Which of 14 tungsten-doped crystals that contain carbon has a substitution energy of 1.8 eV, within 0.1 eV? Substitution energy is calculated for one candidate at a time with PET-OMat-S in UPET 0.3.1. Values of the distance to the site's neighbours, known from earlier calculations, are:

| candidate | crystal structure | defect | mean distance to neighbours (Å) |
|---|---|---|---|
| TiC | rock salt | W-doped, cell of 32 atoms | 2.156 |
| VGaC2 | R3m | W-doped, cell of 28 atoms | 1.986 |
| TaNbC2 | R-3m | W-doped, cell of 32 atoms | 2.223 |
| Ta2Nb3C5 | R-3m | W-doped, cell of 40 atoms | 2.225 |
| TaVC2 | I4_1/amd | W-doped, cell of 32 atoms | 2.170 |
| TaNb3CN3 | P4mm | W-doped, cell of 32 atoms | 2.218 |
| Zr2Hf2CN3 | R-3m | W-doped, cell of 32 atoms | 2.277 |
| Hf7TiC4N4 | Pmm2 | W-doped, cell of 32 atoms | 2.261 |
| NbSiC2 | P3m1 | W-doped, cell of 32 atoms | 2.027 |
| TiNbAlC | P-3m1 | W-doped, cell of 32 atoms | 2.106 |
| Zr3HfC3N | R3m | W-doped, cell of 32 atoms | 2.257 |
| TiMoCN | P3m1 | W-doped, cell of 36 atoms | 2.186 |
| Ti3MoCN3 | Amm2 | W-doped, cell of 32 atoms | 2.157 |
| ZrC | rock salt | W-doped, cell of 32 atoms | 2.252 |

Earlier results for tungsten-doped crystals that contain carbon show that those with a larger distance to the site's neighbours mostly have a higher substitution energy. This guides the choice of candidates.

For W-doped TiC, the first candidate, the calculation gives 0.8 eV.

Below target. A candidate with a larger distance to the site's neighbours is taken: W-doped Ta2Nb3C5, distance to the site's neighbours = 2.225 Å, giving 1.8 eV.

This crystal is the one that was looked for.